Lattice parameter a of CdHgS2 (P3m1) and the share of S replaced by Br required for a given value

The lattice parameter a of CdHgS2 (P3m1) is to be brought to 4.234 Å, within 0.008 Å, by adjusting the share of S replaced by Br. Each run is a PET-OMat-S+D3(BJ) calculation in UPET. The settings open to calculation are restricted to 0, 5.56, 12.5 and 25 %.

The first calculation, at 25 %, yields 4.335 Å.
At the extreme setting used first, the value was too high. This leaves only the settings on one side to be tried. The run at 12.5 % gives 4.229 Å.
This falls within the tolerance of the target, so the search ends.